### Target elastic constant C33 within a group of crystals of three elements

Target: an elastic constant C33 of 145 GPa, within 20 GPa. Candidates: 8 crystals of three elements. Each is calculated in turn with PET-MAD-S 1.6 in UPET 0.3.1.

The table below gives the volume per atom of every candidate. These values come from earlier calculations.

| candidate | volume per atom (Å³) |
|---|---|
| KHBr2 (I4/mcm) | 27.706 |
| SrMgSe2 (R-3m) | 25.324 |
| Hg5TeS4 (I-4m2) | 27.836 |
| W2MoN3 (P-6m2) | 10.113 |
| W2SiC (P-6m2) | 12.500 |
| K4HgAs2 (R-3m) | 38.111 |
| TiTaGe2 (P4mm) | 16.602 |
| ZnSnO3 (R-3) | 11.398 |

For crystals of three elements, earlier results indicate that the elastic constant C33 is mostly lower where the volume per atom is larger. The search uses this to decide which candidate to try.

Starting with K4HgAs2 gives an elastic constant C33 of 40 GPa. Below the target. A smaller volume per atom is needed, so Hg5TeS4 comes next, with 27.836 Å³. Its result is 57 GPa. That is too low. So the next candidate has a smaller volume per atom: SrMgSe2, with 25.324 Å³. It gives 98 GPa. This is too low. The next candidate is TiTaGe2, whose volume per atom is smaller, at 16.602 Å³. It gives 337 GPa. The search ended without a match after four runs. The results so far and the search rule place the wanted volume per atom between 16.602 Å³ and 25.324 Å³. None of the untried candidates falls in that range. The closest result was that of SrMgSe2, with 98 GPa.